The question here is which of 10 crystals of space group C2/m has a Debye temperature of 937 K, within 20 K. The Debye temperature is calculated with PET-MAD-S 1.6 in UPET 0.3.1, one candidate at a time. Earlier calculations provide the mean nearest-neighbour distance for all candidates. They are collected here.

```
candidate,mean nearest-neighbour distance (Å)
Hg3Os4Si3,2.52
Zr2HfTiN4,2.22
BaSrCd4P4,2.75
Sc5AlN6,2.17
W5Se8,2.51
ScInN2,2.26
Ge4Te3Se,2.91
AgSbS3,2.40
AlWSe4,2.44
Na3Li3Br2Cl4,2.63
```

The choice is guided by what earlier results show for crystals of space group C2/m: where the mean nearest-neighbour distance is larger, the Debye temperature is mostly lower.

1. First we calculate W5Se8, which gives 257 K.
2. Since the value falls short of the target, Sc5AlN6 was taken next because of its smaller mean nearest-neighbour distance of 2.17 Å. The result is 926 K.

This is the crystal we were looking for, and the search ends here.